The task is to identify which of 10 crystals that contain tellurium has an effective electron mass of 0.41 mₑ, within 0.02 mₑ. The effective electron mass is calculated for one candidate at a time with rev-vdW-DF2 in VASP 6.6.1.

For each candidate, the minimum direct gap is already known from previous calculations and is listed below.

```
candidate,structure,minimum direct gap (eV)
W3MoTeSe7,P3m1,0.991
Hg4TeSO8,P2,1.374
GaTe,C2/m,0.673
Sc2TeSe2,R-3m,1.352
Ge2BiSbTe5,P3m1,0.422
Ge4TeSeS2,Cm,0.907
Mo2Te3Se,Pmn2_1,0.840
Sb2TeO2,R3m,0.823
TeI2,rutile,0.703
WTe2,P6_3/mmc,1.004
```

The selection relies on a trend seen in earlier results for crystals that contain tellurium: those with a larger minimum direct gap mostly have a larger effective electron mass. Starting with GaTe, the calculation yields an effective electron mass of 0.13 mₑ. Since the result falls short of the target, the next candidate should have a larger minimum direct gap. This is WTe2 (1.004 eV), which gives 0.42 mₑ. The search is therefore complete, with this crystal as the result after two runs.